**Screening crystals of space group Fm-3m for a chosen formation energy**

In this exercise, the formation energy of 9 crystals of space group Fm-3m is calculated candidate by candidate with HSE06 in VASP, until one is found at -2.5470 eV/atom within 0.1000 eV/atom.

Earlier work has established the volume per atom of all candidates. The values are as follows.

```
candidate  volume per atom (Å³)
Au3Sn                      19.2
Sr2RuBiO6                  14.6
Cu3Sn                      14.5
Ba2TiSnO6                  13.3
Ba2ScRuO6                  13.4
Sr2TiSnO6                  12.6
Ba2LuRuO6                  14.2
Ba2BiAsO6                  14.4
Ba6GeO8                    20.0
```

For crystals of space group Fm-3m, earlier results indicate that the formation energy is mostly higher where the volume per atom is larger. The choice of candidate is guided accordingly.

The search starts at Cu3Sn, whose calculated formation energy is -0.0159 eV/atom.

The value lies above the target, which points to a crystal with a smaller volume per atom. For Ba2TiSnO6, with 13.3 Å³, the result is -2.7951 eV/atom.

Assuming a straight-line relation between the last two results, we arrive at a volume per atom of about 13.4 Å³. Taking Ba2ScRuO6, at 13.4 Å³ the nearest remaining, we find -2.6308 eV/atom.

The value is within the tolerance of the target, and this crystal is the one sought.